### Finding the pressure that gives Li4GaBSb2 (R-3m) its target lattice parameter c

At which pressure does the lattice parameter c of Li4GaBSb2 (R-3m) hit 44.81 Å, within 0.10 Å? We find out by running PET-MAD-S 1.6 calculations in UPET. The choice is restricted to the settings we can actually run, which are 0, 1.5, 3 and 6 GPa.

The first run, at 0 GPa, gives 45.44 Å.

So far the result is too high. We know that pressure usually shortens the lattice parameters, so that points to 3 GPa as the next setting. It gives 44.35 Å.

From the last two runs, a linear estimate lands at about 1.7 GPa. The closest setting we can use is 1.5 GPa. Result: 44.85 Å.

That result is within the tolerance, which wraps up the search after three runs.